The question was at which strain along [1-100] under uniaxial stress the band gap of SiGe (P3m1) would reach 0.50 eV, within 0.01 eV, and we answered it with r2SCAN+rVV10 calculations in VASP 6.6.1. The geometries came from an earlier relaxation with PBE. Only the settings -1.5, -1, -0.5 and 0 % are admissible for the calculations.

We opened with a run at 0 %. It returned 0.69 eV.

That first run, at the outermost setting, gave a value that was too high. Nothing lay past it, so we went the other way to −0.5 %, and the result was 0.63 eV.

Joining the last two results with a straight line pointed to about −1.58 % for the target. The run at −1.5 %, the nearest available setting, gave 0.50 eV.

This result was close enough to the target of 0.50 eV, and the search ended after three runs.